### The share of Si replaced by Hf at which TiSi3O8 (Immm) attains a given lattice parameter b

To determine the share of Si replaced by Hf at which TiSi3O8 (Immm) attains a lattice parameter b of 6.452 Å, within 0.040 Å, a series of SevenNet-l3i5 calculations was carried out in SevenNet 0.13.0. Only the settings 0, 33.3, 66.7 and 100 % can be examined, as the runs are restricted to these values.

At 100 %, the initial run yields 6.803 Å.

With the first run placed at one end of the range of settings and its result too high, the remaining candidates all lay on one side, and the following run, at 33.3 %, gave 6.426 Å. This lies within the tolerance, and the search ended there.